**Finding the biaxial strain in its plane at which Sb2TeSe2 (single layer) reaches a target band gap**

For Sb2TeSe2 (single layer), where does the band gap hit 0.751 eV, to within 0.004 eV, as we vary the biaxial strain in its plane? We find out with LDA in GPAW. Keep in mind, though, that runs are possible at -1.6, -0.8, 0, +0.8 and +1.6 % and nowhere in between.

First we try 0 %. That gives 0.661 eV. The value falls short, and with only one point we don't know which way to go. A second run at -1.6 % gives 0.760 eV. With the target bracketed by -1.6 % and 0 %, -0.8 % is the natural next setting. It gives 0.751 eV. That is close enough, and with three runs made the search is finished.